This section asks one question. What pressure gives NiSi2 (fluorite) a maximum zone-centre phonon frequency without LO shift of 322.98 cm⁻¹, within 2.00 cm⁻¹? Runs with PET-OMAD-S in UPET settle it. The calculations can be done at 0, 2, 4, 6 and 8 GPa only.

We start at 8 GPa. The result is 348.32 cm⁻¹. The search started from an extreme setting. That run gave a value that was too high. All remaining settings therefore lie on one side. The next choice was 6 GPa, which gave 340.62 cm⁻¹.

The last two runs define a straight line. It meets the target near 1.4 GPa. The nearest setting we can use is 2 GPa, which gives 324.30 cm⁻¹. The value falls within the tolerance. The search took three runs in all.